## Finding the biaxial strain in the (100) plane that gives SrC2 (I4/mmm) a chosen mean nearest-neighbour distance

Our goal: tune the biaxial strain in the (100) plane until the mean nearest-neighbour distance of SrC2 (I4/mmm) comes to 1.7749 Å, to within 0.0009 Å. Each run is an r2SCAN calculation done in VASP. Keep in mind that runs are possible only at -0.5, 0, +0.5 and +1 %, and at no other setting.

We begin at 0 %, which gives 1.7629 Å. The value so far is too low. We know that stretching a crystal usually moves its atoms apart, so the next setting should be on the side this points to. That is +1 %, and it gives 1.7749 Å. This result is close enough to the target of 1.7749 Å, which ends the search.